# Search over thickness of a film with (11-20) faces for a wanted minimum direct gap of AlBPN (P3m1)

The minimum direct gap of AlBPN (P3m1) is to reach 1.584 eV within 0.020 eV. The thickness of a film with (11-20) faces needed is found by calculations with PBE in VASP 6.6.1. Only the settings 6.3, 7.9, 9.5 and 11.1 Å are available for runs.

First run at 11.1 Å gives 1.504 eV.

Since the first run, at an extreme setting, fell short, the remaining candidates all lie on one side. 7.9 Å gives 1.699 eV.

The target lies between the results at 7.9 Å and 11.1 Å, so next 9.5 Å: 1.596 eV.

The search is complete after three runs, as this result lies within tolerance.